## Cr2GaCo (Heusler): reaching a target change in volume per atom by varying the pressure

For Cr2GaCo (Heusler), the task is to find the pressure at which the change in volume per atom comes to -1.784 %, give or take 0.100 %. The runs were done with PBE in Quantum ESPRESSO 7.5. One thing to be aware of is that the setting cannot be varied freely. Runs are possible at 1.5, 3, 4.5 and 6 GPa and at no other values.

A first run at 1.5 GPa gives -0.953 %. Starting at an extreme setting has a useful consequence here: the value was too high, so every remaining candidate lies on the same side. The next run used 3 GPa and returned -1.817 %. That is close enough to -1.784 %, so no further runs were needed.